The question was at which biaxial strain in the (001) plane the volume per atom of SrTe (rock salt) came to 39.060 Å³, within 0.080 Å³. This was answered by PET-OMat-S calculations in UPET 0.3.1. Settings available for the runs: -0.8, 0, +0.8 and +1.6 %. Nothing in between could be run.

The first run, at 0 %, gave 38.034 Å³.

Result too low. Because stretching a crystal usually gives it more volume, the search moved to +0.8 %, which returned 38.542 Å³.

A straight line through the last two runs reached the target at about +1.62 %. The nearest available setting was +1.6 %, which gave 39.061 Å³.

That met the target within the tolerance. The search was closed after three runs.

All runs described above are listed below in the order they were made.

```
strain (%)  volume per atom (Å³)
0                         38.034
0.8                       38.542
1.6                       39.061
```